## Screening crystals of space group Fm-3m for a target volume per atom

Which of 13 crystals of space group Fm-3m has a volume per atom of 31.99 Å³, within 1.00 Å³? We calculate the volume per atom with PET-MAD-S 1.6+D3(BJ) in UPET 0.3.1, one candidate at a time. For every candidate, the mean atomic mass is known in advance. Here are the values:

```
candidate	mean atomic mass (u)
Cs3Bi	152
Cs2InAgCl6	70
Ba2ZrTiO6	51
Cs2TeCl6	67
Rb2SnCl6	56
Cs2InAgF6	60
Ba2TaBiO6	76
Cs2PdCl6	65
Cs2InAgBr6	97
Cs2PdBr6	95
Sr2TaAlO6	48
Cs2InAgI6	125
CaV2O6	26
```

For crystals of space group Fm-3m, a higher mean atomic mass mostly goes with a larger volume per atom, according to earlier results. This helps us decide which candidate to try. First we calculate Cs3Bi and obtain 48.80 Å³. Since we are above the target, we move to a lower mean atomic mass and try Cs2InAgBr6, with a mean atomic mass of 97 u. This gives 33.03 Å³. From a linear estimate based on the last two runs, the target should lie at a mean atomic mass near 93 u. The closest candidate left is Cs2PdBr6, with 95 u. Its result is 32.96 Å³. This lies within the tolerance of the target, so we have found our crystal.